Which of 14 point defects in crystals that contain aluminium has a substitution energy of -2.49 eV, within 0.20 eV? We calculate the substitution energy one candidate at a time with MACE-MPA-0 in MACE.

Below, each candidate is given with its change in volume per atom from prior calculations.

```
candidate,crystal structure,defect,change in volume (%)
AlPt3,Cu3Au type,"Si-doped, cell of 32 atoms",-0.33
Al3GaIn2N6,Cm,"Sn-doped, cell of 36 atoms",2.41
TiAlCu2,Heusler,"V-doped, cell of 32 atoms",-0.55
LaYAl2O6,R32,"Zr-doped, cell of 40 atoms",-0.56
AlGa2InP4,P-4m2,"O-doped, cell of 32 atoms",-1.45
Al2GaInN4,P3m1,"Mg-doped, cell of 32 atoms",-1.26
GaAlP2,P3m1,"Mg-doped, cell of 36 atoms",1.13
AlGa2In3As3P3,Cm,"Ge-doped, cell of 48 atoms",0.64
Al2GaN3,Pm,"In-doped, cell of 24 atoms",2.77
AlIn2As3,I-4m2,"Se-doped, cell of 30 atoms",0.15
AlAs,zinc blende,"Pb-doped, cell of 54 atoms",0.96
Al4PN3,Pm,"Si-doped, +1.5% biaxial strain in the (001) plane, cell of 32 atoms",3.23
BaAl5O9,P6_3/mmc,"S-doped, cell of 30 atoms",3.99
Al3BAs4,P3m1,"O-doped, cell of 32 atoms",-4.63
```

The choice of the next candidate follows a trend seen in earlier results for point defects in crystals that contain aluminium: a larger change in volume per atom mostly accompanies a higher substitution energy.

For Si-doped AlPt3, the first candidate, the substitution energy comes out as 1.26 eV.

The value is too high. Next comes O-doped Al3BAs4, with a smaller change in volume per atom of -4.63 %, giving -2.51 eV.

The search concludes with this crystal, which matches the target.